For TiCoGe (P-62m), we seek the biaxial strain in the (11-20) plane at which the maximum atomic spin moment equals 0.338 μB within 0.008 μB, using PBE calculations in GPAW. For reference, the available settings are -1.2, 0, +1.2 and +2.4 %, and no others.

The first run, at 0 %, gives 0.262 μB. That lies too low. To see how the value responds, a second run follows at -1.2 %, giving 0.338 μB. With this, the target of 0.338 μB is reached within the tolerance, and no further runs are needed.